Dependence of the mean nearest-neighbour distance of CaMgC2N4 (C2/m) on thickness of a film with (010) faces

Calculations with PBEsol in VASP are used to find the thickness of a film with (010) faces at which CaMgC2N4 (C2/m) has a mean nearest-neighbour distance of 1.4734 Å, within 0.0010 Å. No settings other than 3.4, 5.2, 6.9 and 8.6 Å can be used for runs.

A value of 1.4868 Å results from the initial run at 8.6 Å. The first run was made at one end of the available settings, and its value was too high. Only settings on one side remain, so 5.2 Å was run next. It gave 1.4739 Å. The result is close enough to 1.4734 Å, so the search is ended. In total, two runs were made.